The question considered here is which strain along [001] under uniaxial stress gives Sr2HfTiO6 (P4/mmm) a mean nearest-neighbour distance of 2.1426 Å, to within 0.0005 Å. It is answered with PBEsol calculations carried out in VASP 6.6.1. The set of settings at which calculations were possible is limited to -1.2, 0, +1.2 and +2.4 %.

At 0 %, the initial run yields 2.1373 Å. The search has so far produced a value that is too low. As stretching a crystal usually moves its atoms apart, the next run is made at +2.4 %, which returns 2.1425 Å. This lies within the tolerance around the target of 2.1426 Å, and the search ends after two runs.